At which shear strain between [110] and [001] does the mean nearest-neighbour distance of Sn (diamond) reach 2.8650 Å, to within 0.0020 Å? We answer this with optB88-vdW calculations in CP2K 2026.2. We can run the calculations at 0, +2.25, +4.5 and +6.75 %, and at no other settings.

We start at +2.25 % and obtain 2.8875 Å. We are above the target and cannot yet tell which way to move, so we run at +6.75 %. The result is 2.8653 Å. That is within the tolerance, which ends the search after two runs.